We seek, among 16 crystals that contain gallium, a crystal with a maximum zone-centre phonon frequency without LO shift of 610.26 cm⁻¹ to within 20.00 cm⁻¹. Each candidate is calculated in turn with MACE-MPA-0, using MACE 0.3.16. The table below gives the mean nearest-neighbour distance of every candidate, taken from earlier calculations.

<table>
<tr><th>candidate</th><th>mean nearest-neighbour distance (Å)</th></tr>
<tr><td>Ga3BP3N (Cm)</td><td>2.01</td></tr>
<tr><td>Ga2SbP (R3m)</td><td>2.46</td></tr>
<tr><td>GaB6As (C2)</td><td>1.82</td></tr>
<tr><td>Ga2Fe (P4/mmm)</td><td>2.53</td></tr>
<tr><td>La2GaAgAu4 (R-3m)</td><td>2.94</td></tr>
<tr><td>Al2Ga6SbAs7 (P3m1)</td><td>2.49</td></tr>
<tr><td>Ga2Cd3Pt3 (Pmm2)</td><td>2.62</td></tr>
<tr><td>Sc2GaN3 (Immm)</td><td>2.18</td></tr>
<tr><td>Ga5SbP4 (I-4)</td><td>2.41</td></tr>
<tr><td>Ga3In2P5 (R3m)</td><td>2.44</td></tr>
<tr><td>Li4GaIn2Sb (R-3m)</td><td>2.86</td></tr>
<tr><td>GaAs (rock salt)</td><td>2.67</td></tr>
<tr><td>Ga2Cu2TeS3 (C2)</td><td>2.36</td></tr>
<tr><td>Ca2GaAuO4 (P4/mmm)</td><td>2.20</td></tr>
<tr><td>GaCoCu2 (Heusler)</td><td>2.52</td></tr>
<tr><td>Ga6As4PN (Pm)</td><td>2.30</td></tr>
</table>

Earlier results for crystals that contain gallium show that those with a larger mean nearest-neighbour distance mostly have a lower maximum zone-centre phonon frequency without LO shift. This guides the choice among the candidates.

A first calculation, for Ga5SbP4, gives 350.51 cm⁻¹. Since the result falls short of the target, we turn to a smaller mean nearest-neighbour distance and take Ga3BP3N, with 2.01 Å, which gives 599.42 cm⁻¹. With this value inside the tolerance, the crystal in question has been found.